The target is a transverse strain of 0.398 % ± 0.050 % for Mg5In (P-62m). The required strain along [0001] under uniaxial stress is found from LDA runs in CP2K. The accessible settings are restricted to -1.5, -0.75, +0.75 and +1.5 %.

The run at +1.5 % returns -0.479 %. The value is too low. Since a crystal that is stretched in one direction usually shrinks across it, the next setting is +0.75 %, which gives -0.245 %. A linear estimate from the last two runs points to about -1.31 %. We run the nearest setting, -1.5 %, and obtain 0.544 %. From a straight line through the last two points, the target lies near -1.08 %. The run at -0.75 %, closest to it, yields 0.279 %. The neighbouring settings -1.5 % and -0.75 % bracket the target of 0.398 %, but neither result is within tolerance. The closest is -0.75 %, with 0.279 %. Linear interpolation between the two reaches the target at about -1.09 %.